### Screening crystals that contain aluminium for a target effective electron mass

This brief records a search among 10 crystals that contain aluminium for an effective electron mass of 0.611 mₑ (tolerance 0.020 mₑ). Each candidate is calculated in turn with VASP at the LAK level.

Values of the minimum direct gap, known from earlier calculations, are listed for all candidates below.

| candidate | minimum direct gap (eV) |
|---|---|
| Al5Sb3As2 (I-4m2) | 1.366 |
| Al2BN3 (P3m1) | 5.248 |
| AlInO3 (R3c) | 3.213 |
| LaAlO3 (R-3c) | 4.587 |
| LaAl2BiO6 (P4/mmm) | 3.797 |
| AlBSbP (P3m1) | 1.594 |
| YAlIn2N4 (Cm) | 1.598 |
| LaYAl2O6 (R32) | 5.194 |
| LaAlO3 (cubic perovskite) | 4.280 |
| BaHfAl2O6 (P4/mmm) | 3.055 |

Earlier results for crystals that contain aluminium show that those with a larger minimum direct gap mostly also have a larger effective electron mass. This relation guides the choice of the next candidate. The search starts with LaYAl2O6, and the result is 1.161 mₑ. Being too high, the last result points to a smaller minimum direct gap. BaHfAl2O6, with 3.055 eV, is calculated next and gives 0.616 mₑ. This candidate satisfies the target within the tolerance, which completes the search after two runs.